The aim is the share of Sn replaced by Ge that brings the onset of strong absorption of Sn2O3 (R-3) to 3.51 eV, within 0.03 eV. Calculations with rev-vdW-DF2 in VASP answer this. Runs exist for 0, 25, 50, 75 and 100 % and for no other setting.

The first run, at 0 %, gives 2.84 eV. The first run, at the limit of the available settings, gave too low a value. Only the settings on one side are left, and 25 % is tried next: 2.91 eV. The last step went the right way but not far enough, so the next run is at 50 %, further on. It gives 2.94 eV. The step was in the right direction but too short. Going further, to 75 %, gives 3.26 eV. A straight line through the last two runs reaches the target at about 95 %. The nearest available setting, 100 %, gives 3.50 eV. This is within tolerance of the target, and the search ends.